The search covers 14 crystals that contain scandium, looking for a mean nearest-neighbour distance of 2.0376 Å with a tolerance of 0.0200 Å. Each candidate is calculated separately with MACE-MPA-0 in MACE. Known values of mean atomic mass for the candidates are as follows.

| candidate | mean atomic mass (u) |
|---|---|
| Sc2Si2O7 (C2/m) | 23 |
| ScBiO3 (Cc) | 60 |
| MgSc4ZnSe8 (F-43m) | 64 |
| ScTaO4 (P-4m2) | 48 |
| ScTaSbP (P-6m2) | 95 |
| Y2ScIn2N5 (Immm) | 52 |
| KScHf2O6 (C2/m) | 54 |
| ScTi4AlN2 (P-6m2) | 36 |
| LaLuSc2O6 (I-42m) | 50 |
| MgSc4P4O (P-43m) | 34 |
| YScO3 (Pnma) | 36 |
| ScNiPtSi2 (I4mm) | 71 |
| ScRu (CsCl type) | 73 |
| Sc3Ga2N5 (C2/m) | 34 |

Within crystals that contain scandium, those with a higher mean atomic mass have mostly shown a larger mean nearest-neighbour distance in earlier results, and the selection follows this rule.

For MgSc4ZnSe8, the first candidate, the result is 2.5938 Å.

A value that is too high calls for a lower mean atomic mass, so Sc2Si2O7, whose mean atomic mass is 23 u, is calculated next, giving 1.7235 Å.

A value that is too low calls for a higher mean atomic mass, so LaLuSc2O6, whose mean atomic mass is 50 u, is calculated next, giving 2.1295 Å.

Following a straight line through the two latest results, the target lies at a mean atomic mass near 44 u, so ScTaO4 (48 u), the nearest remaining candidate, is tried and gives 2.0300 Å.

The search therefore ends here, with this crystal as the one sought.